The task here is to find, among 12 crystals of four elements, a crystal whose minimum direct gap is 1.99 eV within 0.20 eV. Each candidate is calculated in turn with G0W0@PBE in VASP. The crystal structures used here had been relaxed beforehand with PBEsol. The known values of the mean atomic mass for all candidates are collected in the table below.

```
candidate	mean atomic mass (u)
ZnBeHgTe3 (P3m1)	109.6
Sr2HfTiO6 (Amm2)	49.8
Cs2Ge2I3Br3 (Cm)	103.1
Hf2NiPtSn2 (R3m)	141.4
ZrHfTeO3 (Pmm2)	74.2
CaMg2BiAs (P3m1)	74.5
K2TaNbO6 (Pmm2)	44.8
BaCdAsF (P4/nmm)	85.9
AlGaB2N4 (Cm)	21.8
LiRePb2O6 (Fm-3m)	70.4
MgTiB2O6 (R-3)	19.0
Al3InAs3P (Cm)	56.4
```

For crystals of four elements, earlier results indicate that the minimum direct gap is mostly smaller where the mean atomic mass is higher. The choice of candidates follows this trend.

The first candidate is MgTiB2O6. Its minimum direct gap is 5.09 eV. To bring the value down, the next candidate is CaMg2BiAs, with a higher mean atomic mass, namely 74.5 u. Its result is 1.24 eV. If the value changed linearly with the mean atomic mass, the target would lie at about 63.7 u. Of the candidates still open, LiRePb2O6 (70.4 u) is the closest, and it gives 2.21 eV. We are above the target, so a crystal with a higher mean atomic mass comes next. For ZrHfTeO3, with 74.2 u, the value is 1.98 eV. This crystal therefore meets the target of 1.99 eV within the tolerance, and the search ends after four runs.